# Finding the shear strain between [001] and [110] that gives TiCoAs (half-Heusler) the maximum zone-centre phonon frequency without LO shift we want

Suppose we want the maximum zone-centre phonon frequency without LO shift of TiCoAs (half-Heusler) to be 290.93 cm⁻¹, give or take 0.50 cm⁻¹. What shear strain between [001] and [110] is needed? Calculations with PET-OMAD-S, using UPET, will tell us. Each calculation has to use one of the settings listed here: 0, +1.5, +3 and +4.5 %.

Starting at 0 %, we obtain 280.21 cm⁻¹.

Because the first run was already at an extreme setting and came out too low, only settings in the other direction remain. We therefore move to +3 %, which gives 287.31 cm⁻¹.

A straight line through the last two runs reaches the target at about +4.5 %. The nearest setting available is +4.5 %, which gives 291.11 cm⁻¹.

This lies within the tolerance, so the search is finished after three runs.